For BN (wurtzite), the biaxial strain in the (10-10) plane was sought at which the strain normal to the plane equals -0.432 % to within 0.040 %, using Quantum ESPRESSO with PBEsol. Only the settings -2, -1, +1 and +2 % can be used for the runs.

The first setting tested was -2 %, giving 0.445 %. It is known that a crystal that is stretched in a plane usually gets thinner across it. Because the current value is too high, +1 % was chosen next, and it yielded -0.207 %.

Joining the last two results by a straight line puts the target at roughly +2.0 %. At +2 %, the nearest available setting, the result was -0.406 %. The target of -0.432 % is thereby met within the tolerance, and the search was stopped.

The following table collects every run described in this section, ordered as they were made.

| strain (%) | normal strain (%) |
|---|---|
| -2 | 0.445 |
| 1 | -0.207 |
| 2 | -0.406 |